Using PET-MAD-S 1.6 in UPET, we searched for the biaxial strain in the (100) plane at which AlB5N6 (Cm) has a volume per atom of 6.35 Å³, within 0.02 Å³. Only -3.6, -2.4, -1.2 and 0 % are available as settings for the runs.

The run at 0 % gives 6.61 Å³.

It is known that stretching a crystal usually gives it more volume. The result so far was too high, so the next setting was -2.4 %. This gave 6.36 Å³. The result is close enough to 6.35 Å³, so no further runs were needed.